## Search among crystals of space group R3m that contain carbon for a given bulk modulus

We screen 10 crystals of space group R3m that contain carbon for a bulk modulus of 43.14 GPa, within 7.00 GPa, calculating one candidate after another with SevenNet-l3i5 in SevenNet. Each candidate's formation energy, as obtained in earlier calculations, is given in the table.

```
candidate   formation energy (eV/atom)
Hf2Nb2CrC5                     -0.5696
ZrNbC                          -0.5581
SiGePbC                         0.2895
ZrHf4CN4                       -1.6509
Li2Sn2C3                        0.7822
ZrHfAl4C5                      -0.4393
Hf4CrCN4                       -1.3236
TiNbSiC                        -0.7274
TiCrAsC                        -0.6073
GePb2C                          0.9765
```

Earlier results for crystals of space group R3m that contain carbon show that those with a higher formation energy mostly have a lower bulk modulus, which guides the choice. We start with ZrNbC, which gives 149.92 GPa. Too high, so we move to a higher formation energy: Li2Sn2C3, with 0.7822 eV/atom, gives 82.58 GPa. This is too high, so a crystal with a higher formation energy is next: GePb2C, at 0.9765 eV/atom. It gives 41.58 GPa. With the target of 43.14 GPa met within tolerance, this crystal ends the search. In total, three runs were made.